The question is which thickness of a film with (001) faces brings the electron affinity of KF (rock salt) to 0.779 eV, within 0.005 eV. It is answered by PBEsol calculations carried out with GPAW. Runs are available at 5.3, 10.6, 16 and 21.3 Å and at no intermediate or further settings.

The run at 21.3 Å is the first and gives 0.690 eV. The first run used a setting at one end of the available range, and the result was too low. Only settings on one side are therefore left, and 10.6 Å was run next. It gave 0.710 eV.

The change was in the right direction but too small. Going further, to 5.3 Å, gives 0.780 eV. This meets the target within the tolerance. The search stops here, with three runs made in total.